Adjusting biaxial strain in the (0001) plane to reach a target in-plane stress in Ga2TeSe (P-6m2)

We want the biaxial strain in the (0001) plane at which Ga2TeSe (P-6m2) has an in-plane stress of 1.92 GPa, with a tolerance of 0.20 GPa. Each run is a PBE+D3(BJ) calculation in GPAW 26.7.0. For this question, the set of allowed settings is fixed: -2.4, -1.2, +1.2 and +2.4 %.

The first setting tried is −1.2 %, which gives −1.18 GPa. The next run uses +1.2 % and gives 0.96 GPa. This choice follows from two facts: the value so far is too low, and more stretching needs more tensile stress. A straight line through the last two runs reaches the target at about +2.3 %. The nearest available setting is +2.4 %, and it gives 1.93 GPa. The result meets the target of 1.92 GPa within the tolerance. The search stops here.